# Searching crystals of space group Pm for a target band gap

Here we go through 12 crystals of space group Pm, calculating the band gap of one at a time with PBE+D3(BJ) in GPAW, until one reaches 0.35 eV within 0.06 eV. Structure relaxation had been done separately, with PBEsol. The mean atomic mass is already known for every candidate and is listed below.

```
candidate       mean atomic mass (u)
Al5GaP6                           33
AlGa2InSbAs3                      78
Al3GaO6                           25
Ga6In6SbAs2P9                     69
Ga2In2SeS3                        68
AlGa2InBiSbAs2                    95
Al5GaSb6                          78
Al5GaAs6                          55
AlGaIn6N8                         56
Al2In2SbAsP2                      68
SiGeSnPb                         107
Al2Ga2AsP3                        45
```

Among crystals of space group Pm, a higher mean atomic mass has in earlier results mostly gone with a smaller band gap, and we use this to pick the next candidate. We start with Al2In2SbAsP2, which gives 0.42 eV. Too high, so we pick a higher mean atomic mass. For Ga6In6SbAs2P9, with 69 u, we get 0.39 eV. The search ends here, since this crystal is the one sought.